### A screen of crystals of two elements for a chosen minimum direct gap

The task is to find, among 12 crystals of two elements, a crystal whose minimum direct gap is 7.7 eV, within 0.1 eV. Each candidate is calculated in turn with PBE+D2 as implemented in Quantum ESPRESSO. All structures used here were relaxed beforehand with PBEsol.

As a guide, the known values of the mean atomic mass are listed below for each candidate.

| candidate | mean atomic mass (u) |
|---|---|
| RuSi (P2_13) | 65 |
| SiGe (Cm) | 50 |
| SiGe7 (P-43m) | 67 |
| CaF2 (fluorite) | 26 |
| Si5Ge (Imm2) | 36 |
| AlSb (wurtzite) | 74 |
| SnO2 (P3_221) | 50 |
| ZnS (R3m) | 49 |
| Nb2O5 (P2/m) | 38 |
| SiGe (wurtzite) | 50 |
| RuP2 (Pnnm) | 54 |
| ZnS (zinc blende) | 49 |

In crystals of two elements, as earlier results show, those with a higher mean atomic mass mostly have a smaller minimum direct gap. The search is directed accordingly.

The first candidate is ZnS (R3m), with a minimum direct gap of 2.2 eV. Since the result is too low, the next candidate should have a lower mean atomic mass. We choose CaF2, with 26 u, and obtain 7.7 eV. CaF2 meets the target with 7.7 eV, after two runs.